Matching a wanted estimated Vickers hardness among crystals of three elements

Our goal is a crystal with an estimated Vickers hardness of 3.72 GPa, within 0.10 GPa, among 12 crystals of three elements. With MACE-MPA-0 in MACE 0.3.16, we calculate one candidate at a time until we find one. The table below lists the bulk modulus of every candidate, taken from earlier calculations.

| candidate | bulk modulus (GPa) |
|---|---|
| GaAlSb2 (P3m1) | 51.0 |
| In2AsP (Ima2) | 60.7 |
| GeSn4C3 (P-43m) | 101.8 |
| GaIn2Sb3 (Imm2) | 43.7 |
| GeSn3C2 (Cm) | 90.7 |
| Si4Ge7Sn3 (R3m) | 63.5 |
| GaIn3Sb4 (Pmm2) | 42.9 |
| Al4InSb5 (R3m) | 49.0 |
| Al5As2P3 (R3m) | 90.6 |
| Al5GaN6 (P31m) | 178.0 |
| Al3AsP2 (I-4m2) | 93.4 |
| InBSb2 (R3m) | 39.0 |

Among crystals of three elements, earlier results show that the estimated Vickers hardness is mostly higher when the bulk modulus is higher, which gives us a sensible order in which to test the candidates.

We start with GeSn3C2, whose estimated Vickers hardness comes out as 4.42 GPa. Because the value is above the target, we look for a lower bulk modulus and take Al5As2P3 (90.6 GPa). Its result is 6.08 GPa. The result for Al5As2P3 moved away from the target, against the rule of thumb, so the bulk modulus is not all that counts. We continue the search. Since we are above the target, the next candidate should have a lower bulk modulus. We choose Si4Ge7Sn3, whose bulk modulus is 63.5 GPa, and get 4.21 GPa. From the last two results, a linear estimate gives a bulk modulus of roughly 56.4 GPa. Among the candidates left, In2AsP is nearest with 60.7 GPa. The result is 3.66 GPa. The search among the crystals is complete, since this one meets the target of 3.72 GPa.